# Strain along [001] under uniaxial stress required for a target minimum direct gap in Si3SnO8 (Pmm2)

The aim was a minimum direct gap of 3.19 eV for Si3SnO8 (Pmm2), with a tolerance of 0.02 eV, reached by varying the strain along [001] under uniaxial stress. All runs were done in VASP at the PBE level. Runs were available for -2, -1, 0, +1 and +2 %, and only for these.

The first run, at 0 %, gave 3.07 eV. The value was below the target. With one run only the direction was unknown, so +1 % was tried next, giving 2.97 eV.

A straight line through the last two runs reached the target at about -1.2 %. The nearest available setting was -1 %, which gave 3.18 eV. The result lay within the tolerance of the target, so no further runs were made.